Objective: the biaxial strain in the (10-10) plane at which Al3InP4 (R3m) has a volume per atom of 21.946 Å³, to within 0.030 Å³. Method: PBE as implemented in VASP. Calculations are available only at the following settings: -0.75, 0, +0.75 and +1.5 %.

The search starts at 0 %, giving 22.152 Å³. The result so far is too high. Given that stretching a crystal usually gives it more volume, -0.75 % is chosen next and yields 21.932 Å³. This agrees with the target within the tolerance. The search ends after two runs. By interpolation, the setting for a value of exactly 21.946 Å³ is approximately -0.702 %.